Which of the films with (100) faces that contain carbon has the wanted surface energy

The question was which of 11 films with (100) faces that contain carbon reaches a surface energy of 3.8 J/m² within 0.1 J/m², and we answered it by calculating one candidate at a time with PBEsol in Quantum ESPRESSO 7.5.

For each candidate the mean nearest-neighbour distance is already known from earlier calculations:

```
candidate       crystal structure    film  mean nearest-neighbour distance (Å)
Si2GeC(100)                 P-4m2  12.2 Å                                2.052
Hf4CN2(100)                 I-4m2   6.8 Å                                2.201
CO2(100)                 P4_12_12   6.0 Å                                1.285
Hf2Mo2CN(100)                Cmmm   3.5 Å                                2.089
Ta5MoC6(100)                 C2/m  14.1 Å                                2.159
Li2CN2(100)                I4/mmm   5.5 Å                                1.537
Sr2CN2Cl2(100)               C2/m   9.5 Å                                2.030
Zr5CN4(100)                  C2/m   9.3 Å                                2.166
Hf5TiC6(100)                 C2/m   9.7 Å                                2.190
Mo2SiC(100)                Pmn2_1   8.9 Å                                2.118
Ta2W2CN3(100)                Imm2   4.4 Å                                2.068
```

Earlier results for films with (100) faces that contain carbon show that those with a larger mean nearest-neighbour distance mostly have a higher surface energy, which guides the choice among these candidates. For Si2GeC(100), the first candidate, the surface energy is 0.7 J/m². The value is below the target, and the next candidate therefore has a larger mean nearest-neighbour distance. For Hf5TiC6(100), with 2.190 Å, the result is 3.8 J/m². The target, 3.8 J/m², is thus matched within the tolerance, and the search ends with this crystal after two runs.